The question was which of 10 crystals of four elements had a refractive index of 2.38, within 0.02. We calculated the refractive index one candidate at a time, with PBEsol in the unnamed plane-wave code.

Earlier calculations had already given us the band gap of all the candidates. They are listed here.

| candidate | structure | band gap (eV) |
|---|---|---|
| LiGaSnS4 | I-4 | 2.233 |
| YV2AlO8 | I-4 | 2.095 |
| YAlBN3 | P3m1 | 1.594 |
| GaPSe2S2 | C2 | 1.516 |
| GaAg2BS4 | I-4 | 1.555 |
| Be4CdSe4S | Imm2 | 2.221 |
| BaCaTi2O6 | P4mm | 1.779 |
| RbKAl2F8 | Cmmm | 7.042 |
| SrMgTi2O6 | Fm-3m | 1.944 |
| Li2GaInS4 | I-4 | 2.529 |

We relied on a trend from earlier results for crystals of four elements: a larger band gap mostly came with a lower refractive index.

First up was Li2GaInS4. Its refractive index was 2.26.

The value was too low. Next came SrMgTi2O6, a crystal with a smaller band gap (1.944 eV), and it gave 2.52.

Going by a straight line through the two latest results, we wanted a band gap near 2.259 eV. That pointed to LiGaSnS4, with 2.233 eV, which gave 2.37.

So this crystal was the one, and the search ended.